**Value of the pressure for a chosen band gap in H2C5S2N2 (P2_1/c)**

Calculations with rVV10 in the unnamed code are used to find the pressure that brings the band gap of H2C5S2N2 (P2_1/c) to 1.356 eV, within 0.020 eV. Calculations are available only at the following settings: 0, 2, 4 and 6 GPa.

The search begins at 0 GPa, with a result of 1.501 eV. A value that is too high at an extreme setting leaves one direction open. The search moves to 2 GPa, which gives 1.349 eV. The value falls inside the tolerance around the target, 1.356 eV, and the search ends. An interpolation between the runs gives about 1.91 GPa for exactly 1.356 eV.